# Setting the Fermi velocity of Zr2NO (R-3m) with the pressure: a worked example

Our task concerns Zr2NO (R-3m). We look for the pressure at which its Fermi velocity is 7.23 ×10⁵ m/s, within 0.03 ×10⁵ m/s. The calculations use PBEsol and run in VASP 6.6.1. Only the following settings can be chosen for a run: 0, 2.5, 5, 7.5 and 10 GPa.

First we try 10 GPa. We obtain 7.75 ×10⁵ m/s. The first run sat at one end of the range of settings, and its result came out too high. That leaves settings on one side only. The next run, at 5 GPa, gives 7.53 ×10⁵ m/s. A straight line through the two latest points crosses the target at roughly −1.8 GPa. So we go to 0 GPa, the nearest setting. This gives 7.25 ×10⁵ m/s. The result is close enough to the target of 7.23 ×10⁵ m/s. We can stop the search now.